The task was to find which of 10 crystals that contain oxygen has a mean nearest-neighbour distance of 1.9541 Å, within 0.0200 Å. The mean nearest-neighbour distance was calculated for one candidate at a time with CHGNet 0.3.0 in the chgnet package.

The candidates and their known mean atomic mass were as follows.

| candidate | structure | mean atomic mass (u) |
|---|---|---|
| K2La2Sn3O10 | I4/mmm | 51.30 |
| Ga3NO3 | R-3m | 38.74 |
| Y3AlO6 | R3 | 38.97 |
| MoTe2O9 | Cmmm | 41.26 |
| CdO | wurtzite | 64.20 |
| BaSrZrHfO6 | F-43m | 59.07 |
| CaGeH2O4 | I-42d | 22.34 |
| HfSiO4 | I4_1/amd | 45.10 |
| TiV3O8 | C2/m | 27.39 |
| MgCrO3 | cubic perovskite | 24.86 |

Earlier results for crystals that contain oxygen showed that those with a higher mean atomic mass mostly had a larger mean nearest-neighbour distance. This trend was used to choose the next candidate. The search started with TiV3O8, which gave 1.9240 Å. To bring the value up, a higher mean atomic mass was needed. Y3AlO6, at 38.97 u, was calculated and returned 2.0520 Å. Too high. The next candidate, Ga3NO3, had a lower mean atomic mass (38.74 u) and gave 1.9414 Å. The result met the target of 1.9541 Å within the tolerance, so this was the crystal being sought.